Looking among crystals of space group Cmc2_1 for a set effective electron mass

The search covers 9 crystals of space group Cmc2_1, looking for an effective electron mass of 0.227 mₑ give or take 0.008 mₑ. Each candidate is calculated in turn, with rev-vdW-DF2 in VASP.

From earlier calculations, the candidates have the following values of band gap.

| candidate | band gap (eV) |
|---|---|
| ZnSnO2 | 0.772 |
| Sn2SbS2I3 | 0.672 |
| Sn2SbS2Br3 | 0.817 |
| Sn2SbS2Cl3 | 0.824 |
| SnPbO2 | 1.465 |
| Ge4TeSe3 | 0.468 |
| GeSnS2 | 0.789 |
| GeSnO2 | 1.511 |
| In2Te5 | 0.623 |

For crystals of space group Cmc2_1, earlier results link a larger band gap with a larger effective electron mass in most cases. That trend steers the choice of candidate.

First candidate: Sn2SbS2Br3. It gives 0.343 mₑ. Since the value is too high, Ge4TeSe3 is chosen for its smaller band gap of 0.468 eV. Its result is 0.210 mₑ. On a linear estimate the target needs a band gap of about 0.513 eV. Among the remaining candidates, In2Te5 is closest at 0.623 eV. Its result is 0.227 mₑ. This is the crystal that was looked for, so the search ends here.